## Li (hcp): finding the strain along [0001] under uniaxial stress that gives the wanted c-axis product of resistivity and mean free path

For Li (hcp), which strain along [0001] under uniaxial stress gives a c-axis product of resistivity and mean free path of 9.41 ×10⁻¹⁶ Ω m²? A result within 0.06 ×10⁻¹⁶ Ω m² counts. We find out with r2SCAN in the unnamed code. Keep the available settings in mind. They are -3, -1.5, 0, +1.5 and +3 %, and nothing in between.

We start at 0 %. The result is 10.09 ×10⁻¹⁶ Ω m². Too high. We do not yet know which way the setting should move. A second run at -1.5 % gives 9.60 ×10⁻¹⁶ Ω m². Good direction, but we need more. At -3 % the result is 9.45 ×10⁻¹⁶ Ω m². That is within the tolerance, so the search stops here.